We searched for the biaxial strain in the (11-20) plane that brought the density of Cd2SeS (P3m1) to 5.339 g/cm³, to within 0.010 g/cm³, using PBEsol calculations in VASP. Only a fixed set of settings was available for the simulations: -1.5, 0, +1.5 and +3 %.

The first run, at +3 %, gave 5.121 g/cm³. The value so far was too low. Since stretching a crystal usually lowers its density, the next run used 0 %, which gave 5.265 g/cm³. According to a linear estimate from the last two points, the target lay at about -1.5 %. The run at -1.5 %, the nearest setting, gave 5.332 g/cm³. The value was within the tolerance of the target, which ended the search after three runs.